**Picking one of the crystals of space group I-42d by its density**

Out of 10 crystals of space group I-42d, I wanted one whose density came to 4.3 g/cm³ within 0.1 g/cm³. I ran PET-OMat-S calculations in UPET, one candidate after another.

The table below gives the known mean atomic mass of each candidate.

| candidate | mean atomic mass (u) |
|---|---|
| GeSnSb2 | 108.7 |
| AlCuSe2 | 62.1 |
| BeGeP2 | 35.9 |
| LiAlTe2 | 72.3 |
| SiSnC2 | 42.7 |
| Ga2SiSe | 61.6 |
| MgCdSe2 | 73.7 |
| AlCuS2 | 38.7 |
| BeGeAs2 | 57.9 |
| Ga2SnTe | 96.4 |

In earlier results for crystals of space group I-42d, the density was mostly higher when the mean atomic mass was higher, which I used to pick the next candidate.

First I calculated BeGeP2. Its density was 3.4 g/cm³. The result was below the target, so the next candidate needed a higher mean atomic mass. I chose Ga2SiSe (61.6 u), which gave 4.3 g/cm³. The result was within the tolerance, so the search among the crystals ended here after two runs.